**Sheets that contain sulfur: selection of a crystal with a given density of states near the Fermi level**

Among 10 sheets that contain sulfur, a crystal with a density of states near the Fermi level of 0.44 states/eV per atom ± 0.02 states/eV per atom is sought. Candidates are calculated one after another using SIESTA 5.4.2 at the LDA level. The table below lists the mean nearest-neighbour distance of the candidates, as determined in earlier calculations.

```
candidate,form,mean nearest-neighbour distance (Å)
VMoS4,single layer,2.3418
CuS,single layer,2.2751
ZrSnSe2S2,2 layers,2.5694
TaMoS4,single layer,2.4077
TaS2,4 layers,2.4426
TiSnS4,single layer,2.4493
GaIn2S4,2 layers,2.4412
HfSnSe2S2,2 layers,2.5586
V2TeSeS2,single layer,2.4016
TiSnSe2S2,2 layers,2.4999
```

Among sheets that contain sulfur, a larger mean nearest-neighbour distance has mostly been found together with a lower density of states near the Fermi level in earlier results, and the search is guided accordingly.

Starting with V2TeSeS2, a value of 0.69 states/eV per atom was obtained. Since the value was above the target, TiSnS4 was tried next, with a larger mean nearest-neighbour distance of 2.4493 Å. The result was 0.20 states/eV per atom. Joining the last two results by a straight line, the target corresponds to a mean nearest-neighbour distance of approximately 2.4259 Å. The calculation for GaIn2S4, the nearest remaining candidate at 2.4412 Å, gave 0.43 states/eV per atom. With this result inside the tolerance, the search among the crystals was concluded after three runs.